To find out which biaxial strain in the (001) plane brought the volume per atom of In2Ge2O7 (C2/m) to 12.974 Å³ (within 0.009 Å³), I did a series of calculations in the unnamed code with r2SCAN. The set of settings open to calculation was 0, +0.5, +1 and +1.5 %, and nothing else.

The starting point was +1.5 %, and the run there gave 13.155 Å³. Since stretching a crystal usually gives it more volume and the current value was too high, the next run went to +0.5 %. That run gave 13.036 Å³. A linear estimate from the previous two points gave about -0.02 %. I ran the nearest available setting, 0 %, which gave 12.974 Å³. That was within the tolerance of the target, so the search stopped there.